Which thickness of a film with (11-20) faces gives Mg3HgTe2S2 (P3m1) an ionisation energy of 5.88 eV, to within 0.03 eV? Runs with PBEsol in VASP settle the question. Only the settings 4.3, 6.5, 8.6 and 10.8 Å are available for runs.

A first calculation at 10.8 Å gives 5.25 eV. Since the first run sits at an end of the available range and falls short of the target, the search continues on the one side that is left. The next run uses 8.6 Å and gives 5.51 eV. The last step went the right way but not far enough, so the next run goes further, to 6.5 Å. It gives 5.52 eV. Still short of the target, you push on to 4.3 Å. The result is 5.89 eV. That meets the target within the tolerance. The search ends here, after four runs.